**A target band gap among crystals that contain gallium**

Task: among 12 crystals that contain gallium, find one whose band gap is 3.9 eV, within 0.1 eV. The band gap comes from PBEsol calculations in VASP, done one at a time. Earlier calculations give the volume per atom for each candidate, as listed below.

```
candidate     structure  volume per atom (Å³)
Ca2GaIn            Amm2                  26.8
AlGaO3              R3c                   9.1
AlGaIn2As2N2         Pm                  18.8
GaP                Pa-3                  18.4
Ga3B3As2N4           Cm                  11.1
YGaP2              P3m1                  25.1
GaAl3N4            Pmm2                  10.1
ScGaAs2            P3m1                  25.2
GaIn3Sb2As2        Pmm2                  29.8
Al5GaSb3As3          Pm                  25.9
Ga3InSb2P6        P-4m2                  23.9
Ga2Au2Bi3Sb          Pm                  24.8
```

For crystals that contain gallium, earlier results show that the band gap is mostly smaller where the volume per atom is larger. This helps in choosing which candidate to try.

ScGaAs2 is calculated first. The result is 0.8 eV. Since the value is too low, AlGaO3 is chosen next for its smaller volume per atom, 9.1 Å³. It gives 3.9 eV. The result meets the target value 3.9 eV. This crystal is the one sought, found after two runs.